Which of 10 crystals that contain oxygen had an effective electron mass of 0.208 mₑ, within 0.020 mₑ? To find out, we calculated the effective electron mass of one candidate at a time, using SG4 in VASP 6.6.1.

The following table shows the minimum direct gap for each candidate, taken from earlier calculations.

| candidate | structure | minimum direct gap (eV) |
|---|---|---|
| Mg2GeO4 | I-42d | 3.33 |
| Ca2MgO3 | P-3m1 | 4.25 |
| Ba2MgO3 | P-3m1 | 2.27 |
| Cd2GeO4 | I-42d | 1.09 |
| SiO2 | I-42d | 5.95 |
| SrSnO3 | cubic perovskite | 2.17 |
| MgZnCd2O4 | Amm2 | 0.36 |
| Ba2GaIn3O8 | P3 | 1.65 |
| Ba2Cu2O3 | C2/m | 1.99 |
| Bi2TeO6 | Cmce | 1.37 |

From earlier results we knew that, for crystals that contain oxygen, the effective electron mass mostly rose with the minimum direct gap. So when we needed a larger effective electron mass, we looked at candidates with a larger minimum direct gap. We started with Ba2Cu2O3. Its effective electron mass was 0.848 mₑ. The last value was too high, so we looked for a smaller minimum direct gap. With 0.36 eV, MgZnCd2O4 fit, and it gave 0.100 mₑ. Using a linear estimate from the last two results, we expected the target at a minimum direct gap of about 0.60 eV. Among the remaining candidates, Cd2GeO4 was nearest, at 1.09 eV. It gave 0.218 mₑ. Its result fell within the tolerance of the target, and we ended the search after three runs.